# Searching crystals of space group Cmmm that contain iron for a chosen volume per atom

To find which of 13 crystals of space group Cmmm that contain iron reached a volume per atom of 14.065 Å³, within 0.100 Å³, candidates were calculated singly with PBEsol in VASP 6.6.1. For each candidate, the mean atomic mass was known beforehand:

```
candidate   mean atomic mass (u)
Fe14CoNi                    56.2
FeCoNi2                     58.0
Fe2CoAg                     69.6
FePd3                       93.8
FeCo2Sn3                    88.3
NbFeO4                      35.5
Fe9NiSn2                    66.6
AlFe2Bi3O9                  60.6
Fe2PdPt                    103.3
Al3FeNi4                    46.4
NbFe                        74.4
FeAg                        81.9
AlFe2B2                     32.1
```

Earlier results for crystals of space group Cmmm that contain iron showed that those with a higher mean atomic mass mostly had a larger volume per atom, and this guided the choice. The calculation for FeAg, the first candidate, gave 14.282 Å³. Since the value was above the target, NbFe was tried next, with a lower mean atomic mass of 74.4 u. The result was 14.056 Å³. The calculation for NbFe gave 14.056 Å³, within the tolerance, so the search ended there after two runs.